**Progress on adjusting pressure to bring the mean nearest-neighbour distance of Sr2HfTiO6 (P4/mmm) to a target value**

We want to find the pressure at which the mean nearest-neighbour distance of Sr2HfTiO6 (P4/mmm) comes to 2.1422 Å, to within 0.0020 Å, using MACE-MPA-0 calculations in MACE 0.3.16. The available settings are 0, 2.5, 5 and 10 GPa, and any answer must come from this list.

The search begins at 0 GPa, with a result of 2.1524 Å. Our current value was too high. Physics helps here: pressure usually brings the atoms closer together. That fixes the side of the next setting, 2.5 GPa, and the run there gave 2.1427 Å. The value is within the tolerance, and we stopped the search at this point, after two runs in total.